**Band gap among crystals that contain indium**

We seek, among 15 crystals that contain indium, a crystal whose band gap is 2.768 eV to within 0.100 eV. Each candidate is calculated in turn using LDA in Quantum ESPRESSO 7.5. The crystal structures were relaxed beforehand with PBEsol. The table lists the known mean atomic mass of every candidate.

| candidate | structure | mean atomic mass (u) |
|---|---|---|
| AlGaIn2Sb4 | R3m | 102 |
| InAg | P4/mmm | 111 |
| LaIn3 | Cu3Au type | 121 |
| GaInP2 | P-4m2 | 62 |
| Al4InSb5 | R3m | 83 |
| Al2GaInN4 | P-42m | 37 |
| TaInO2 | R-3m | 82 |
| GaIn2As3 | Cmcm | 87 |
| AlIn3As4 | R3m | 84 |
| ScAlIn4N6 | P3m1 | 51 |
| InAgO2 | R-3m | 64 |
| ScAl2InO6 | R3 | 31 |
| ScInAu2F6 | Fm-3m | 67 |
| Al2GaInN4 | I-4 | 37 |
| In2Si2O7 | C2/m | 36 |

Among crystals that contain indium, a higher mean atomic mass mostly goes with a smaller band gap, according to earlier results. The search uses this rule.

The first candidate is Al4InSb5. Its band gap comes out as 0.674 eV.

This is too low, so a crystal with a lower mean atomic mass is tried next: ScAl2InO6, whose mean atomic mass is 31 u. It gives 3.427 eV.

This result is too high. A crystal with a higher mean atomic mass is tried next. That is ScAlIn4N6, with a mean atomic mass of 51 u. It gives 0.693 eV.

A linear estimate based on the last two runs points to a mean atomic mass of about 36 u. In2Si2O7, at 36 u, is the nearest remaining choice and gives 2.816 eV.

Since this agrees with the target 2.768 eV, the crystal sought has been found.